Worked example: tuning the bulk modulus of Al2SbAs (P-4m2) through the biaxial strain in the (001) plane

Suppose we need Al2SbAs (P-4m2) with a bulk modulus of 64.38 GPa, within 0.50 GPa. Which biaxial strain in the (001) plane achieves this? Calculations with PBEsol in Quantum ESPRESSO will tell. Calculations are available only at the following settings: -2, -1, 0, +1 and +2 %.

The first run, at 0 %, gives 61.70 GPa. The value is too low, but one result does not show the direction. A second run at -2 % gives 67.39 GPa. The linear estimate from the last two runs is about -0.9 %. Taking the nearest setting, -1 %, we find 64.48 GPa. We have reached the target of 64.38 GPa within the tolerance, so we stop.